Target elastic constant C11: a search across crystals that contain aluminium

The aim of this search is an elastic constant C11 of 335 GPa within 10 GPa among 11 crystals that contain aluminium. The elastic constant C11 of each candidate was calculated individually with PET-OMAD-S in UPET. The table below gives the formation energy of every candidate, taken from earlier calculations.

| candidate | formation energy (eV/atom) |
|---|---|
| Al2CuAg (P-3m1) | 0.014 |
| ScAl2N3 (I-4m2) | -1.493 |
| Al4SbAs3 (P3m1) | -0.325 |
| ZnAl2Pt (P-3m1) | -0.426 |
| Al2Ga4Sb3P3 (P3m1) | -0.186 |
| AlBiAsP (P3m1) | -0.009 |
| Hf4AlN3 (P6_3/mmc) | -1.564 |
| AlAs (NiAs type) | -0.262 |
| Y4AlGaN6 (P-3m1) | -1.385 |
| SrAl2P2 (P6_3/mmc) | -0.727 |
| TiAl4 (I4/mmm) | -0.157 |

I picked the next candidate using a trend seen in earlier results for crystals that contain aluminium, where those with a higher formation energy mostly have a lower elastic constant C11. For the first candidate, SrAl2P2, the calculation gives 128 GPa. Since the result falls short of the target, the next candidate has a lower formation energy. I took Hf4AlN3 (-1.564 eV/atom) and obtained 332 GPa. The search therefore ends here, with this crystal as the one sought.